At what pressure does the density of As3Se2S (P-3m1) reach 5.762 g/cm³, within 0.060 g/cm³? Calculations with PBEsol in GPAW 26.7.0 answer this question. The available runs are limited to 0, 5, 10, 15 and 20 GPa.

At 20 GPa, the calculation yields 7.050 g/cm³. The current value is too high. Since pressure raises the density, the setting should move accordingly. The next run uses 10 GPa. Its value is 6.462 g/cm³.

A straight line through the last two runs reaches the target at about -1.9 GPa. The nearest available setting is 0 GPa, and it gives 5.750 g/cm³. This value is close enough to the target of 5.762 g/cm³. No further run is needed.